Matching a required change in volume per atom within point defects in crystals that contain boron

I ask which of 10 point defects in crystals that contain boron has a change in volume per atom of -1.28 %, within 0.20 %, and calculate the change in volume per atom for one candidate at a time with r2SCAN+SOC in the unnamed plane-wave code.

From earlier calculations, the candidates have the distances to the site's neighbours shown here.

\begin{tabular}{lrrr}
\hline
candidate & crystal structure & defect & mean distance to neighbours (Å) \\
\hline
WB2 & P6\_3/mmc & 3.12\% Ga & 1.9131 \\
VB2 & P6/mmm & Hf-doped, cell of 24 atoms & 2.3644 \\
YB4 & P4/mbm & Al-doped, cell of 40 atoms & 1.9564 \\
ZrB2 & P6/mmm & W-doped, cell of 24 atoms & 2.5000 \\
NbB2 & P6/mmm & W-doped, cell of 54 atoms & 2.4323 \\
BN & wurtzite & In-doped, cell of 72 atoms & 1.9207 \\
ReB2 & P6\_3/mmc & Ti-doped, cell of 24 atoms & 2.2729 \\
VMoB4 & Pmmm & Ti-doped, cell of 24 atoms & 2.3512 \\
Ta5B6 & Cmmm & 8.33\% N & 2.0831 \\
W2B & I4/mcm & Ga-doped, cell of 24 atoms & 2.4800 \\
\hline
\end{tabular}

For point defects in crystals that contain boron, earlier results show that a smaller change in volume per atom mostly comes with a larger distance to the site's neighbours. This guides my choice among the candidates.

For W-doped ZrB2, the first candidate, the result is -2.38 %.

The value falls short of the target. Next comes Hf-doped VB2, with a smaller distance to the site's neighbours of 2.3644 Å, and it gives 3.80 %.

Drawing a straight line through the two latest results, I expect the target at a distance to the site's neighbours of roughly 2.4759 Å. Among those left, Ga-doped W2B, at 2.4800 Å, is nearest, and I obtain 3.01 %.

The search ends without a match. From the results so far and the rule that guided the search, the wanted crystal should have a distance to the site's neighbours between 2.4800 Å and 2.5000 Å, but none of the untried candidates falls in that range. The closest result was that of W-doped ZrB2, at -2.38 %.